For KMgF3 (cubic perovskite), I searched for the biaxial strain in the (110) plane that gives a density of 3.015 g/cm³ within 0.004 g/cm³, using calculations with PBE in SIESTA. The settings available to me were -1, -0.5, 0, +0.5 and +1 %, and no others.

For a starting point I chose 0 %. This gave 2.971 g/cm³. Because stretching a crystal usually lowers its density, and my value was too low, I tried -0.5 % next and obtained 2.992 g/cm³. I drew a straight line through my last two results, which crosses the target near -1.05 %. The nearest setting available was -1 %, giving 3.014 g/cm³. Because this result is within the tolerance of the target, I did not need any further runs.